Among 12 crystals of space group P-3m1, the one with an effective electron mass of 0.15 mₑ, within 0.01 mₑ, is sought. The effective electron mass is calculated with PBEsol in VASP for one candidate at a time. Below, each candidate is listed with its minimum direct gap from earlier calculations.

```
candidate  minimum direct gap (eV)
K2GeF6                         6.0
CaAg2S2                        0.8
LuScO3                         4.0
CaMg2As2                       1.6
Mg2SnO4                        2.0
LuIn2BiO6                      1.9
LaSc2BiO6                      2.1
Y3ScO6                         3.3
YGaCu2O4                       1.0
Lu2InN3                        1.9
Ba2MgO3                        2.3
BaCa2S3                        2.4
```

Among crystals of space group P-3m1, earlier results show that the effective electron mass is mostly larger where the minimum direct gap is larger. The candidates are chosen with this in mind.

The search starts with BaCa2S3, which gives 0.41 mₑ. A smaller minimum direct gap is sought in the next candidate because the last result lies above the target. This leads to CaAg2S2, with 0.8 eV, which gives 0.15 mₑ. The search ends here, since this crystal reaches the target of 0.15 mₑ within the tolerance after two runs.